Finding a given maximum zone-centre phonon frequency without LO shift among crystals of space group P2/m that contain oxygen

Among 9 crystals of space group P2/m that contain oxygen, the aim is one with a maximum zone-centre phonon frequency without LO shift of 660.3 cm⁻¹, within 9.0 cm⁻¹. Candidates are calculated one after another with MACE-MPA-0 in MACE 0.3.16. Previous calculations provide the bulk modulus for all candidates, as follows:

| candidate | bulk modulus (GPa) |
|---|---|
| SiGe2SnO8 | 212.1 |
| BaSrBi4O12 | 62.5 |
| Mg5HgO6 | 139.4 |
| NaLiCo2O4 | 105.4 |
| Zr3GeO8 | 190.9 |
| HfCd4SiO8 | 138.6 |
| Hf3NbO8 | 209.8 |
| Li4FeCuO4 | 76.1 |
| BaSrAs4O12 | 104.1 |

In earlier results for crystals of space group P2/m that contain oxygen, the maximum zone-centre phonon frequency without LO shift was mostly higher where the bulk modulus was higher. I took this as the guide for the search.

Li4FeCuO4 comes first. The calculation gives 536.8 cm⁻¹. Since the value is too low, the next choice is Mg5HgO6, whose bulk modulus is higher at 139.4 GPa. The result is 576.7 cm⁻¹. The result is below the target, so I took Zr3GeO8, with a higher bulk modulus of 190.9 GPa. It gives 732.2 cm⁻¹. The search is finished without a match. Going by the results so far and the rule that guided the search, the bulk modulus of the wanted crystal should lie between 139.4 GPa and 190.9 GPa, and none of the untried candidates lies in that range. The closest result was that of Zr3GeO8, at 732.2 cm⁻¹. This took three runs in total.